For WMoSe2S2 (R3m), the pressure giving a lattice parameter a of 3.241 Å within 0.002 Å is located with GFN1-xTB calculations in tblite 0.8.0. Calculations can be carried out only at 0, 1, 2 and 3 GPa.

Starting at 0 GPa, the result is 3.278 Å.

It is known that pressure usually shortens the lattice parameters. With the current value too high, 2 GPa was therefore chosen next, and 3.252 Å was obtained.

From a straight line through the last two results, the target is expected at about 2.8 GPa. The run at 3 GPa, the nearest possible, gives 3.240 Å.

Since the target is reached within the tolerance, the search is complete.